## Maximum atomic spin moment of FeNiSn2 (P6/mmm) as a function of pressure, and where it meets the target

The task was to find, by calculation with PBEsol in GPAW, the pressure at which FeNiSn2 (P6/mmm) has a maximum atomic spin moment of 1.598 μB within 0.010 μB. Keep in mind that we can run it at 0, 3, 6 and 12 GPa, and at no other setting.

I started at 12 GPa, which gave 1.478 μB.

The first run was at one end of the available settings, and its result came out too low. That leaves only the settings on one side, so the next run used 6 GPa, which gives 1.591 μB. With 1.591 μB at 6 GPa, the target is met. In all, this took two runs.